# Density of states near the Fermi level of crystals that contain niobium: locating a target value

Among 16 crystals that contain niobium, we look for one with a density of states near the Fermi level of 0.603 states/eV per atom, to within 0.030 states/eV per atom. Candidates are calculated one after another with PBEsol in FLEUR MaX-R8.1. The geometries come from an earlier relaxation with r2SCAN.

For each candidate, the mean atomic mass is already available:

| candidate | structure | mean atomic mass (u) |
|---|---|---|
| NbW6 | C2/m | 171 |
| NbMo | Cmmm | 94 |
| TaNb4N5 | Amm2 | 62 |
| NbSi2 | I4/mmm | 50 |
| NbAl5Ni2 | I4/mmm | 43 |
| NbAl3Ni2 | P4/mmm | 49 |
| NbGe2 | P6_222 | 79 |
| Nb3Cu2 | I4/mmm | 81 |
| TaNb2N3 | Cm | 68 |
| NbCoIrRu | Pmmm | 111 |
| SrNbO3 | cubic perovskite | 46 |
| TaNbN2 | Pmm2 | 75 |
| TiNbAl3Co3 | R-3m | 50 |
| Nb3Pt4 | I4/mmm | 151 |
| NbMo3CN3 | P3m1 | 54 |
| TaNbW | Amm2 | 153 |

The choice is guided by earlier results for crystals that contain niobium: in these, a higher mean atomic mass mostly comes with a higher density of states near the Fermi level.

The search begins with TaNbN2, which gives 0.065 states/eV per atom. The last result is too low, so the next candidate has a higher mean atomic mass: TaNbW, with 153 u. It gives 0.969 states/eV per atom. Linear estimate: mean atomic mass about 121 u. Nearest remaining candidate: NbCoIrRu, 111 u. Result: 0.897 states/eV per atom. Too high. Next is a crystal with a lower mean atomic mass, namely NbGe2 (79 u), which gives 0.413 states/eV per atom. Fitting a straight line to the last two results gives a mean atomic mass of roughly 92 u. Of those left, NbMo (94 u) is nearest, and its value is 0.624 states/eV per atom. This is the crystal that was looked for. The search took five runs.